Which of 9 crystals of space group Fm-3m has a Debye temperature within 10 K of 162 K? Candidates are calculated one by one with WC in SIESTA.

The following values of the mean nearest-neighbour distance come from earlier calculations on the candidates.

| candidate | mean nearest-neighbour distance (Å) |
|---|---|
| Cs2AgAsBr6 | 2.91 |
| BaSrHf2O6 | 2.24 |
| K2TaBiO6 | 2.17 |
| KLaTi2O6 | 2.10 |
| Cs2AgBiBr6 | 3.01 |
| Cs2InAgBr6 | 2.95 |
| TaFe3 | 2.53 |
| Ba2ZrSnO6 | 2.26 |
| Ca6Sb2AsN | 2.66 |

The candidates are crystals of space group Fm-3m. For such crystals of space group Fm-3m, earlier results link a larger mean nearest-neighbour distance with a lower Debye temperature in most cases. The choice relies on this link.

The first calculation, for KLaTi2O6, yields a Debye temperature of 689 K.

Since the value is above the target, a crystal with a larger mean nearest-neighbour distance is chosen next. This is Cs2AgBiBr6 (3.01 Å), which gives 144 K.

Fitting a straight line to the last two points gives a target mean nearest-neighbour distance near 2.98 Å. Cs2InAgBr6, with 2.95 Å, is the nearest candidate left and gives 160 K.

With this result the target of 162 K is met, and the search stops after three runs.